Calculations with BEEF-vdW in VASP were used to find the shear strain between [110] and [001] at which MgO (rock salt) has a band gap of 4.64 eV, within 0.01 eV. Calculations are restricted to the settings 0, +1.8, +3.6 and +5.4 %, and no others can be run.

A first run was made at +1.8 % and gave 4.58 eV. Too low a value was obtained, and one run does not show which way to go. A second run at +5.4 % gave 4.42 eV. By a linear estimate through the last two runs, about +0.5 % would be needed. At 0 %, the nearest setting available, 4.64 eV was obtained. This agrees with the target of 4.64 eV within the tolerance. In total, three runs were made.